Target: a volume per atom of 10.313 Å³ for TaN (rock salt), within 0.010 Å³, to be reached by adjusting the pressure. Runs use PBEsol in SIESTA 5.4.2. We can run at 0, 2.5, 5 and 7.5 GPa, nothing in between.

The first run, at 2.5 GPa, gives 10.443 Å³.

Pressure lowers the volume per atom. With the current value too high, that points to 7.5 GPa, which gives 10.314 Å³.

The search ends with this run, as the result lies within the tolerance.